## Finding the pressure that gives Ba2TiSnO6 (P4/mmm) the required minimum direct gap

The question is at which pressure the minimum direct gap of Ba2TiSnO6 (P4/mmm) reaches 3.07 eV, within 0.01 eV. We answer it with PBEsol calculations in VASP. For this question, the choice is limited to 0, 4, 8 and 16 GPa, since those are the only settings at which runs are possible.

Run 1 is at 0 GPa and yields 2.92 eV. Starting from an extreme setting, the first result was too low. Settings on that side are exhausted by definition, so we move inward to 8 GPa. The result there is 3.07 eV. This is acceptably close to the target of 3.07 eV, so the search is complete.